A formation energy of -0.493 eV/atom, within 0.090 eV/atom, is to be found among 13 crystals of space group I4/mmm. Calculations with PBE+D3(BJ) in VASP are carried out for one candidate at a time.

Values of the mean atomic mass, known beforehand for every candidate, are collected in the following table.

```
candidate   mean atomic mass (u)
Ca4SbI5                     91.7
WGe2                       109.7
PtBi2                      204.3
Au5HCl4                    112.8
CuBi2                      160.5
Sr2FeBr2O2                  60.4
Ca4PI5                      82.6
Sr2CoBr2O2                  60.9
AlPd5I2                    101.6
Zr2CS2                      51.7
Ce2TeO2                     88.0
Au5HI4                     149.3
WSi2                        80.0
```

Among crystals of space group I4/mmm, earlier results indicate that the formation energy is mostly higher where the mean atomic mass is higher. The candidates are selected with this in mind.

1. For the first candidate, Sr2CoBr2O2, the calculation gives -2.090 eV/atom.
2. This result is too low, so a crystal with a higher mean atomic mass is taken next: Au5HCl4, with a mean atomic mass of 112.8 u. It gives 0.035 eV/atom.
3. A straight line through the last two results places the target at a mean atomic mass of about 99.9 u. Of the candidates left, AlPd5I2 comes nearest, with 101.6 u, and it gives -0.502 eV/atom.

This crystal is therefore the one that was sought, and the search ends.